# Mg4SiGeO8 (P3m1): the biaxial strain in the (0001) plane at which a target mean nearest-neighbour distance is reached

The mean nearest-neighbour distance of Mg4SiGeO8 (P3m1) is to be brought to 1.8139 Å, within 0.0010 Å, by choice of the biaxial strain in the (0001) plane. Runs at several settings are calculated with LDA in SIESTA. Runs may be carried out at -1.5, 0, +1.5 and +3 %, and at no other settings.

First, +1.5 % is tried. This gives 1.8065 Å. Because stretching a crystal usually moves its atoms apart, a value that is too low indicates on which side the next setting should lie. The setting +3 % was taken and yielded 1.8136 Å. Since the tolerance is satisfied, the search stops at this point, after two runs.